Finding a crystal with a chosen band gap among crystals of space group Fd-3m that contain oxygen

Which of 13 crystals of space group Fd-3m that contain oxygen had a band gap of 3.819 eV, within 0.200 eV? To find out, we calculated the band gap of one candidate at a time, using r2SCAN in GPAW 26.7.0.

Earlier calculations had given us the volume per atom for each candidate. The table below lists them.

```
candidate  volume per atom (Å³)
La2Ti2O7                   12.9
Os2Bi2O7                   12.6
KAlO2                      16.1
Cu2O                       24.8
Ru2Bi2O7                   12.3
CsOs2O6                    14.4
CsAlO2                     16.9
RbAlO2                     16.3
TiO2                       24.3
NaTaO3                     14.1
GeO2                       21.1
AlTlO2                     16.1
SiO2                       17.2
```

Our choice was guided by earlier results for crystals of space group Fd-3m that contain oxygen. In those, a larger volume per atom had mostly come with a larger band gap.

We began with La2Ti2O7 and obtained a band gap of 3.279 eV.

Too low. We moved to a crystal with a larger volume per atom and chose NaTaO3, at 14.1 Å³. Its result was 3.224 eV.

The calculation for NaTaO3 moved away from the target. This went against the rule of thumb, so the volume per atom did not tell the whole story. The search continued. Since the value was too low, the next candidate needed a larger volume per atom. We took KAlO2 (16.1 Å³), which gave 3.684 eV.

Its result fell within the tolerance of the target, and we ended the search after three runs.